### A search among crystals that contain sulfur for a target band gap

Among 15 crystals that contain sulfur, one with a band gap of 1.167 eV within 0.200 eV is sought. Candidates are calculated one after the other with mBJ using VASP. The calculations were performed on crystal structures that had first been relaxed with PBE. Each candidate is listed below together with its mean atomic mass, which is already known.

| candidate | mean atomic mass (u) |
|---|---|
| NaLiS2 (P3m1) | 24 |
| BeSO4 (I-4) | 18 |
| Pb4TeSeSO (P2/m) | 135 |
| HfSnS4 (Imma) | 71 |
| Zn6Te2SeS3 (P3m1) | 69 |
| ZrS2 (P4_2/nmc) | 52 |
| InTlCu2S4 (I-4) | 72 |
| NaPS3 (C2/m) | 30 |
| CdHg4Te4S (Imm2) | 146 |
| Zn2TeS (P3m1) | 73 |
| MgCd5Te3S3 (Pm) | 89 |
| CsLi3S2 (P-3m1) | 36 |
| Ge6Te3Se2S (C2/m) | 84 |
| Zn5CdS6 (P3m1) | 53 |
| PbS (rock salt) | 120 |

As earlier results for crystals that contain sulfur show, those with a higher mean atomic mass mostly have a smaller band gap, and this relationship informs the order in which candidates are examined.

The calculation for BeSO4, taken first, gives 10.182 eV. This value is too high, so a crystal with a higher mean atomic mass is considered next: CdHg4Te4S, whose mean atomic mass is 146 u. It gives 0.179 eV. The straight line defined by the last two results reaches the target at a mean atomic mass of approximately 133 u. The next calculation is therefore made for Pb4TeSeSO, whose mean atomic mass of 135 u is closest, and gives 0.332 eV. Linear estimation from the two latest results indicates a mean atomic mass of about 75 u. Of those remaining, Zn2TeS (73 u) is the nearest, and it gives 1.667 eV. A straight line through the last two results places the target at a mean atomic mass of about 96 u. Of the remaining candidates, MgCd5Te3S3 comes nearest, with 89 u, and it gives 1.765 eV. The value obtained for MgCd5Te3S3 moved in the wrong direction, indicating that the mean atomic mass is not all that governs the result. To lower the result, a candidate with a higher mean atomic mass is selected, namely PbS (120 u). It yields 1.210 eV. This crystal is therefore the one that was sought, and the search ends after six runs.